SrAl2Si2 (P-3m1): locating a target volume per atom as a function of pressure

The pressure required for the volume per atom of SrAl2Si2 (P-3m1) to reach 21.1 Å³, within a tolerance of 0.1 Å³, is located by a series of PET-OMAD-S runs in UPET 0.3.1. Runs could be performed at 0, 1.5, 3 and 6 GPa only.

An initial run at 6 GPa yields 20.3 Å³. The current value was too low. Given that pressure lowers the volume per atom, a run at 1.5 GPa was carried out, and 21.6 Å³ was found. Linear estimation based on the last two runs gives a setting of about 3.2 GPa. The run at 3 GPa, the closest available, results in 21.1 Å³. The target of 21.1 Å³ is thus met within the tolerance, and no further runs were required.